At which biaxial strain in the (0001) plane does the in-plane stress of LaPt5 (P6/mmm) come to -4.52 GPa, within 1.00 GPa? We answer this with PBE calculations in CP2K 2026.2. The workflow supports runs at -3, -1.5, +1.5 and +3 % and at no other settings.

We start at -3 %, which gives -11.34 GPa. So far the result is too low. We know that more stretching needs more tensile stress, and that points the search toward +1.5 %. The run with +1.5 % gave 4.33 GPa.

Following a straight line through the last two runs, the target falls at about -1.0 %. So the next run is at -1.5 %, the nearest available setting, giving -5.18 GPa. This meets the target of -4.52 GPa within the tolerance, so no further runs are needed.